**Candidates with a given longitudinal speed of sound from crystals that contain niobium**

The target is a longitudinal speed of sound of 6.6 km/s, with a tolerance of 0.1 km/s, among 9 crystals that contain niobium. Each candidate is calculated in turn with PET-OMat-S in UPET.

Known values of mean atomic mass for all candidates are listed here.

| candidate | mean atomic mass (u) |
|---|---|
| Ta3NbV2N6 (P-6) | 68.47 |
| TiNb2CN2 (P-6m2) | 45.62 |
| HfNbSi2 (Pmmm) | 81.89 |
| NbAlC2 (P4/mmm) | 35.98 |
| NbWSi2Ge2 (Amm2) | 79.70 |
| TaNbAl2O8 (Imm2) | 37.98 |
| Hf2TiNbN4 (Pmmm) | 69.22 |
| TaNb2W3 (C2/m) | 153.05 |
| Nb2Cu3 (P4/nmm) | 75.29 |

For crystals that contain niobium, earlier results suggest that the longitudinal speed of sound is mostly lower where the mean atomic mass is higher. Candidates are chosen with this in mind.

For Ta3NbV2N6, the first candidate, the result is 6.9 km/s. With the result too high, Nb2Cu3 follows, having a higher mean atomic mass of 75.29 u. It gives 4.8 km/s. Too low. The search turns to Hf2TiNbN4, whose mean atomic mass of 69.22 u is lower, and finds 6.6 km/s. The search ends here, since this crystal meets the target of 6.6 km/s.